At which strain along [001] under uniaxial stress does Li2Te (antifluorite) attain a band gap of 3.621 eV within 0.020 eV? I address this question with G0W0@PBE in ABINIT. All structures were relaxed with PBEsol prior to the calculations reported here. Only the settings -4.5, -3, -1.5 and 0 % could be computed, so the answer has to be chosen from among them.

My first run, at -4.5 %, gives 3.474 eV.
I began at an extreme of the setting range and obtained a value below the target. That left settings on one side only, and I continued with -3 %, which yielded 3.576 eV.
Moving on in the same direction to 0 %, since the last step fell short, I find 3.784 eV.
With the target bracketed by -3 % and 0 %, I try -1.5 %, which lies between the two, and find 3.680 eV.
The search ended without a match. Between the adjacent settings -3 % and -1.5 %, the result passes through 3.621 eV, but neither run falls within the tolerance. Of the two, -3 % comes closest with 3.576 eV. Interpolating linearly, I estimate that the target corresponds to about -2.4 %.